Setting the electron affinity of LiGaSe2 (I-42d) through the thickness of a film with (110) faces

Calculations with HSE06@PBE in GPAW 26.7.0 are used to find the thickness of a film with (110) faces that brings the electron affinity of LiGaSe2 (I-42d) to 3.198 eV, within 0.009 eV. Relaxation of the crystal structures was done first, with r2SCAN. Calculations are available only at the following settings: 4.2, 6.2, 8.3 and 10.4 Å.

Starting at 4.2 Å, the value comes out as 3.145 eV. Because the first setting lay at the limit of the range and the value came out too low, only one side is left to search. The run at 6.2 Å gives 3.198 eV. The value falls inside the tolerance around the target, 3.198 eV, and the search ends.